### Effect of biaxial strain in the (0001) plane on the elastic constant C12 of Zn2TeS (P3m1)

The question is at which biaxial strain in the (0001) plane the elastic constant C12 of Zn2TeS (P3m1) reaches 49.9 GPa, within 0.8 GPa. We answer it with PBEsol calculations in Quantum ESPRESSO 7.5. For this question, the choice is limited to -3, -2, -1 and 0 %, since those are the only settings at which runs are possible.

Starting at 0 %, we obtain 43.6 GPa. Starting from an extreme setting, the first result was too low. Settings on that side are exhausted by definition, so we move inward to -2 %. The result there is 51.4 GPa. The target lies between the results at -2 % and 0 %, so the next run is at -1 %, between the two. It gives 47.4 GPa. Between the neighbouring settings -2 % and -1 % the result passes through the target of 49.9 GPa, but neither setting lands inside the tolerance. The best available is -2 %, giving 51.4 GPa. A straight-line estimate places the crossing near -1.6 %.